Can one of 8 crystals of space group I-42d reach an effective hole mass of 0.40 mₑ? A match within 0.01 mₑ counts. We test candidates one after another with GLLB-SC, run in GPAW. The crystal structures were relaxed beforehand with a different method, PBEsol. Past calculations have worked out the minimum direct gap for each of these crystals. The table below collects them.

\begin{tabular}{lr}
\hline
candidate & minimum direct gap (eV) \\
\hline
ZnSnP2 & 1.675 \\
ZnSiP2 & 2.203 \\
InAlSb2 & 1.299 \\
ZnGeP2 & 2.167 \\
SiTe2 & 2.021 \\
LiGaTe2 & 2.934 \\
MgSiAs2 & 2.163 \\
LiAlTe2 & 3.949 \\
\hline
\end{tabular}

The choice follows a trend seen in earlier results for crystals of space group I-42d. In these crystals, the effective hole mass mostly rises with the minimum direct gap. A larger minimum direct gap usually means a larger effective hole mass.

1. The first candidate is ZnSnP2. Its effective hole mass comes out at 0.19 mₑ.
2. The result is below the target. We turn to a crystal with a larger minimum direct gap: LiGaTe2, at 2.934 eV. Its result is 0.40 mₑ.

The result is within the tolerance of the target value. This crystal is the answer.